**Density of Ti3SnPb2O9 (P4/mmm) as a function of pressure**

This entry determines the pressure at which Ti3SnPb2O9 (P4/mmm) attains a density of 7.577 g/cm³, within a tolerance of 0.010 g/cm³. The calculations use MACE-MPA-0 and were run in MACE. Only the settings 0, 2, 4 and 8 GPa are accessible to calculation.

The first run, at 0 GPa, gives 7.281 g/cm³. The next run uses 4 GPa and gives 7.436 g/cm³. This setting was chosen because the value so far was too low, and pressure raises the density. Drawing a straight line through the two most recent results, one expects the target at roughly 7.6 GPa. At 8 GPa, the nearest setting to this, the value is 7.579 g/cm³. This value lies within the tolerance, so no further runs are needed.